Of 11 crystals that contain hafnium, the one whose formation energy equals −0.9865 eV/atom to within 0.1000 eV/atom is to be identified. Calculations are done singly, with PBEsol using VASP 6.6.1. From previous calculations, the following values of the mean nearest-neighbour distance are known for the candidates.

```json
[
  {"candidate": "HfSiSn2O8", "structure": "Pmmm", "mean nearest-neighbour distance (Å)": 1.9574},
  {"candidate": "HfTi2VS8", "structure": "P2/m", "mean nearest-neighbour distance (Å)": 2.3796},
  {"candidate": "Hf2Sn2SeS7", "structure": "Cm", "mean nearest-neighbour distance (Å)": 2.5373},
  {"candidate": "HfTiSi2", "structure": "Cmmm", "mean nearest-neighbour distance (Å)": 2.6306},
  {"candidate": "KLuHf2O6", "structure": "Pmm2", "mean nearest-neighbour distance (Å)": 2.1085},
  {"candidate": "HfSn3Se8", "structure": "R-3m", "mean nearest-neighbour distance (Å)": 2.6885},
  {"candidate": "Hf2SnPbO6", "structure": "P4/mmm", "mean nearest-neighbour distance (Å)": 2.2182},
  {"candidate": "HfNbSi2O8", "structure": "I-4", "mean nearest-neighbour distance (Å)": 1.7412},
  {"candidate": "HfAg2PbO4", "structure": "P-6m2", "mean nearest-neighbour distance (Å)": 2.1523},
  {"candidate": "Hf2TaCN2", "structure": "Pm", "mean nearest-neighbour distance (Å)": 2.2238},
  {"candidate": "ZrHfO4", "structure": "Pnc2", "mean nearest-neighbour distance (Å)": 2.0343}
]
```

In earlier work on crystals that contain hafnium, crystals with a larger mean nearest-neighbour distance have mostly shown a higher formation energy. The next candidate is chosen with this in mind.

1. For HfNbSi2O8, the first candidate, the calculation gave −2.9272 eV/atom.
2. Too low. Following the rule of thumb, Hf2TaCN2 was chosen next for its larger mean nearest-neighbour distance of 2.2238 Å, and it gave −1.5012 eV/atom.
3. A linear estimate from the last two results placed the target at a mean nearest-neighbour distance of about 2.3980 Å. The nearest candidate left was HfTi2VS8 (2.3796 Å), which gave −1.1753 eV/atom.
4. The straight line through the two latest results met the target at a mean nearest-neighbour distance of about 2.4699 Å, and Hf2Sn2SeS7, at 2.5373 Å, was the nearest candidate left. It gave −0.9294 eV/atom.

Hf2Sn2SeS7 gives −0.9294 eV/atom, which satisfies the target of −0.9865 eV/atom. This concludes the search, which required four runs.